**Searching films with (11-20) faces for a chosen electron affinity**

We're looking among 14 films with (11-20) faces for one with an electron affinity of 1.283 eV, give or take 0.100 eV. Each candidate is calculated with r2SCAN in VASP, one after the other. Before these calculations, the crystal structures had already been relaxed with PBE. The table below lists the band gap for every candidate, taken from earlier calculations.

```
candidate	crystal structure	film	band gap (eV)
Be3Se2S(11-20)	–	11 Å, S at the surface	3.605
Ge3C(11-20)	R3m	3.7 Å	0.591
Al5Ga3In2N10(11-20)	–	8 Å, In at the surface	1.584
Cs2O(11-20)	R-3m	10.7 Å	0.807
Ga5As4P(11-20)	R3m	6.0 Å	0.603
In2AsP(11-20)	R3m	6.4 Å	0.861
BaMgC2O6(11-20)	R-3m	7.6 Å	4.374
TlSbTe2(11-20)	R-3m	11.2 Å	0.181
GeSnSe2(11-20)	R3m	8.2 Å	1.063
SrCuP(11-20)	P6_3/mmc	6.2 Å	0.626
CaClF(11-20)	P6_3/mmc	7.8 Å	6.118
GaIn2SbP2(11-20)	P3m1	8.5 Å	1.175
Si5Ge(11-20)	P3m1	7.8 Å, H-capped	1.466
ZnS(11-20)	R3m	5.8 Å	3.135
```

Among films with (11-20) faces, a larger band gap has mostly gone with a smaller electron affinity in earlier results, so we can use the band gap as a guide.

So we try In2AsP(11-20) first, and the electron affinity is 4.424 eV. The result is above the target, so we pick a crystal with a larger band gap, namely CaClF(11-20) at 6.118 eV, and get 1.299 eV. Since the result is within the tolerance of the target value, this is the crystal we wanted.